# Finding the share of W replaced by Ta that gives W (bcc) a target mean nearest-neighbour distance

Using UPET 0.3.1 at the PET-OMAD-S level, we searched for the share of W replaced by Ta giving W (bcc) a mean nearest-neighbour distance of 2.744 Å, within 0.005 Å. Only 0, 12.5, 50, 87.5 and 100 % can be used as settings for the runs.

A first calculation at 0 % yields 2.732 Å. Starting from an extreme setting gave a value below the target. That leaves only the settings on one side, and 12.5 % comes next, at 2.744 Å. This is close enough to 2.744 Å, and the search ends after two runs.